## Setting the density of Al2SbP (P-4m2) by adjusting the strain along [100] under uniaxial stress

We look for the strain along [100] under uniaxial stress that brings the density of Al2SbP (P-4m2) to 3.46 g/cm³, allowing a deviation of 0.01 g/cm³. Each run uses rev-vdW-DF2 in CP2K. The available settings are -2.4, -1.2, 0, +1.2 and +2.4 %, and no other values can be run.

The search begins with a run at +1.2 %, which gives 3.39 g/cm³. It is known that stretching a crystal usually lowers its density. Since the value so far is too low, this points the search toward -1.2 %, and that setting gives 3.44 g/cm³.

A straight line through the last two runs reaches the target at about -2.2 %. The nearest available setting is -2.4 %, which gives 3.46 g/cm³. The search is therefore complete after three runs, with the result within the tolerance.